**Pressure needed for a given lattice parameter a in Al2BN3 (P3m1)**

Al2BN3 (P3m1): the pressure that gives a lattice parameter a of 2.9587 Å within 0.0020 Å is sought. Each run uses PET-OMat-S in UPET. The available settings are 0, 2, 4, 6 and 8 GPa, and no others can be run.

At 0 GPa the result is 2.9671 Å. Current result: too high. Because pressure usually shortens the lattice parameters, 2 GPa is the setting to try next. The run gives 2.9574 Å. This result is close enough to 2.9587 Å, and the search ends.